Calculations with PBEsol in GPAW, one candidate at a time, look for an ionisation energy of 5.134 eV within 0.040 eV among 12 films that contain arsenic. Each candidate's mean nearest-neighbour distance is already known from earlier calculations:

```
candidate          crystal structure                    film  mean nearest-neighbour distance (Å)
Al2AsP(100)                   Pmn2_1                   9.8 Å                               2.3676
AlIn4As2P3(010)                   Cm                   4.2 Å                               2.4444
Ga2InSbAs2(11-20)               P3m1                   4.2 Å                               2.4850
NaAsF6(001)                    Fm-3m                  12.1 Å                               1.8228
Tl3AsSe3(11-20)                  R3m                   9.8 Å                               2.6625
K2Sn2SbAs(10-10)                   –  7 Å, Sb at the surface                               2.9095
GaIn2As3(100)                  I-4m2                   6.3 Å                               2.5547
B2SbAs(11-20)                    R3m                   3.5 Å                               2.0309
AlCdAsSe(11-20)                  R3m                   6.2 Å                               2.4558
CaCd2As2(11-20)                P-3m1                   4.4 Å                               2.7027
Ga3SbAs2(100)                  I-4m2                  10.3 Å                               2.4877
GaAlAs2(11-20)                   R3m                  12.1 Å                               2.4481
```

Earlier results for films that contain arsenic show that a larger mean nearest-neighbour distance mostly goes with a lower ionisation energy. This guides the choice of candidates. The first candidate, CaCd2As2(11-20), gives 4.726 eV. Below the target, so a smaller mean nearest-neighbour distance is tried next. Tl3AsSe3(11-20), at 2.6625 Å, gives 4.661 eV. The result for Tl3AsSe3(11-20) runs against the rule of thumb, showing that more than mean nearest-neighbour distance matters. The search continues. Since the target is undershot, the next candidate is GaIn2As3(100), whose mean nearest-neighbour distance is smaller at 2.5547 Å, and it returns 4.881 eV. By a straight line through the last two results, the target lies near a mean nearest-neighbour distance of 2.4307 Å. AlIn4As2P3(010), at 2.4444 Å, comes nearest and gives 5.403 eV. Linear estimate: mean nearest-neighbour distance of about 2.5012 Å. Closest remaining candidate Ga3SbAs2(100) (2.4877 Å) gives 4.673 eV. Since the result falls short, the next pick has a smaller mean nearest-neighbour distance: GaAlAs2(11-20) at 2.4481 Å, yielding 5.152 eV. Match found after six runs: this crystal meets 5.134 eV within tolerance.